Runs with r2SCAN in the unnamed plane-wave code were used to locate the biaxial strain in the (001) plane at which the volume per atom of Zr3HfIn6Au6 (I-42m) equals 19.63 Å³ to within 0.02 Å³. Calculations can only be done at -2.4, -1.6, -0.8 and 0 %.

A first calculation at −0.8 % returns 19.86 Å³.

So far the value is too high. The next setting follows from the fact that stretching a crystal usually gives it more volume, which points to −2.4 %. Its result is 19.62 Å³.

This is close enough to 19.63 Å³, and the search ends after two runs.

The runs, interpolated, place exactly 19.63 Å³ at around −2.333 %.